**On the biaxial strain in the (100) plane at which In12CuAg2Au (Pmm2) attains a set in-plane stress**

Sought: the biaxial strain in the (100) plane at which the in-plane stress of In12CuAg2Au (Pmm2) reaches −1.2 GPa, within 0.1 GPa. This is answered by calculations with r2SCAN in VASP 6.6.1. Runs can be performed at the following settings only: -1.6, -0.8, +0.8 and +1.6 %.

At −0.8 %, the first result is −0.6 GPa.

The value so far is too high. Since more stretching needs more tensile stress, −1.6 % was run next. It gave −1.2 GPa.

The target is reached within the tolerance, and the search is stopped.